**Target formation energy in crystals of three elements**

The task is to find, among 15 crystals of three elements, one with a formation energy of -2.31 eV/atom, within 0.10 eV/atom. Candidates are calculated one by one with PBE in Quantum ESPRESSO.

Earlier calculations give the volume per atom for each candidate. The values are listed below.

| candidate | volume per atom (Å³) |
|---|---|
| NiIrRu2 (P3m1) | 13.378 |
| CoRh2Ir (Pmm2) | 13.639 |
| MnFeCo6 (P4/mmm) | 11.198 |
| LiInO2 (P4/mmm) | 10.553 |
| Be3BiP (Pmm2) | 16.464 |
| ZnBe3O4 (Amm2) | 8.634 |
| Ti6CN5 (C2/m) | 9.672 |
| TiNbO4 (Cmmm) | 11.324 |
| LaAlO3 (cubic perovskite) | 11.122 |
| LuBiO3 (P3m1) | 14.194 |
| GaInBi2 (P4/mmm) | 28.104 |
| Cr3GeO8 (Pmmm) | 9.700 |
| PdSeS (P2_13) | 19.091 |
| Ta2NbN3 (P-62c) | 11.533 |
| LiZn2Ir (Heusler) | 13.727 |

The choice is guided by earlier results. For crystals of three elements, a larger volume per atom mostly means a higher formation energy.

MnFeCo6 is calculated first and gives 0.06 eV/atom.

Since the result is too high, the next choice is ZnBe3O4, with a smaller volume per atom of 8.634 Å³. The calculation gives -2.29 eV/atom.

This is within the tolerance. The search is complete.